GeTe (R3m): which pressure gives a minimum direct gap of 0.745 eV, to within 0.008 eV? Calculations with PW91 in FLEUR should answer this. These calculations use geometries relaxed earlier with r2SCAN. Only 0, 0.5, 1 and 2 GPa can be run, and nothing else is available.

Began at 0 GPa and got 0.785 eV. An end setting was used first and its value is too high. Only one side is left to search, and 1 GPa comes next, with 0.710 eV.

A straight line through the last two runs reaches the target at about 0.53 GPa. Nearest available setting is 0.5 GPa, which gives 0.746 eV. That meets the target of 0.745 eV within tolerance. No further runs needed.